Finding the biaxial strain in the (0001) plane that gives Si3GeO8 (P321) a chosen band gap

For Si3GeO8 (P321), we search for the biaxial strain in the (0001) plane that gives a band gap of 6.475 eV within 0.005 eV. The calculations use HSE06@PBE in GPAW. We use crystal structures that were relaxed beforehand with PBEsol. The available settings are -2, -1, 0, +1 and +2 %, and no others.

We start at 0 % and obtain 6.428 eV. This lies below the target, and a single run does not show which way to go, so we make a second run at -1 %, which gives 6.454 eV. Drawing a straight line through the last two results, we expect the target at about -1.8 %. The nearest setting, -2 %, yields 6.476 eV. The result meets the target within the tolerance, and the search stops after three runs.

For reference, the table below collects every run from the preceding paragraphs in chronological order.

```
strain (%)  band gap (eV)
0                   6.428
-1                  6.454
-2                  6.476
```